The search determines the pressure at which the density of K2LuAgCl6 (Fm-3m) reaches 3.559 g/cm³ to within 0.020 g/cm³, using PBE+D3(BJ) calculations in VASP. The computed data cover only the settings 0, 1, 2 and 4 GPa.

The search starts at 0 GPa, with 3.354 g/cm³. The value so far is too low. Since pressure raises the density, the next run uses 1 GPa, which gives 3.457 g/cm³. A straight line through the last two runs reaches the target at about 2.0 GPa, and the nearest available setting, 2 GPa, gives 3.550 g/cm³. As this lies within the tolerance, no further runs are needed. The search took three runs.

The runs described above are listed below in the order performed.

| pressure (GPa) | density (g/cm³) |
|---|---|
| 0 | 3.354 |
| 1 | 3.457 |
| 2 | 3.550 |